## Finding the biaxial strain in the (0001) plane that gives Co3NiSi4 (R3) a chosen volume per atom

For Co3NiSi4 (R3), we search for the biaxial strain in the (0001) plane that brings the volume per atom to 10.59 Å³, accepting any result within 0.04 Å³. All runs use PBE in VASP 6.6.1. Runs are available at -3, -1.5, 0, +1.5 and +3 % and at no other settings.

At 0 %, the starting point, the calculation yields 10.99 Å³.

The value obtained so far is too high. Since stretching a crystal usually gives it more volume, the next run uses −3 %, which gives 10.60 Å³.

With this result inside the tolerance, we stop after two runs.